### Choosing the share of B replaced by Ga for a desired lattice parameter c in BN (P-6m2)

At which share of B replaced by Ga does the lattice parameter c of BN (P-6m2) come to 6.40 Å, within 0.02 Å? This is determined here with r2SCAN+rVV10 calculations carried out in VASP. It should be kept in mind that the runs are restricted to the settings 0, 16.7, 50 and 83.3 %.

The initial run is made at 0 % and gives 6.45 Å. The search began at one of the two extreme settings, and the value obtained there was too high. This leaves only the settings on a single side as options, and 16.7 % was run next. It gave 6.41 Å. With this result the target of 6.40 Å is met within the tolerance, and the search ends.